# Target mean nearest-neighbour distance for SiGe2Pb (P3m1), varying the biaxial strain in the (11-20) plane

The question is at which biaxial strain in the (11-20) plane the mean nearest-neighbour distance of SiGe2Pb (P3m1) comes to 2.4960 Å, within 0.0020 Å. It is settled by PBEsol calculations run in VASP 6.6.1. Runs are possible only at -3, -2, -1 and 0 %.

Starting at 0 %: 2.5007 Å. Current result too high, and stretching a crystal usually moves its atoms apart, so the search moves to -2 %. Result: 2.4781 Å. The target lies between the results at -2 % and 0 %, so the next run is at -1 %, between them. It gives 2.4894 Å. Search ends without a match. 2.4960 Å lies between the results of the neighbours -1 % and 0 %, yet both miss the tolerance. 0 % comes closest at 2.5007 Å, and linear interpolation puts the target near -0.4 %.